Runs with PBE in Quantum ESPRESSO determine the pressure at which YNbO4 (Cmmm) has a minimum direct gap of 2.48 eV, within 0.01 eV. Only the settings 0, 2.5, 5 and 7.5 GPa are available for this search.

The first run, at 0 GPa, gives 2.42 eV. The first result, from a setting at the end of the range, lies below the target. The remaining settings all lie on one side, and the search picks 2.5 GPa from them. This run returns 2.45 eV. A straight line through the two latest results meets the target near 5.0 GPa. The closest available setting is 5 GPa, which gives 2.48 eV. This meets the target of 2.48 eV within the tolerance, so no further run follows.

For reference, the table lists each run in the order in which it was performed.

| pressure (GPa) | minimum direct gap (eV) |
|---|---|
| 0 | 2.42 |
| 2.5 | 2.45 |
| 5 | 2.48 |